The goal is a strain normal to the plane of 0.62 % for AlGaIn2N4 (Cm), give or take 0.07 %. The question is what biaxial strain in the (100) plane gets there. We use PBEsol calculations in VASP to find out. Runs were possible at a fixed set of settings only. These were -1, -0.5, +0.5 and +1 %.

At −0.5 %, the calculation gives 0.33 %.

It is known that a crystal that is stretched in a plane usually gets thinner across it. With the value too low, the search turns to −1 %. The result there is 0.66 %.

That is within the tolerance, and the search ends.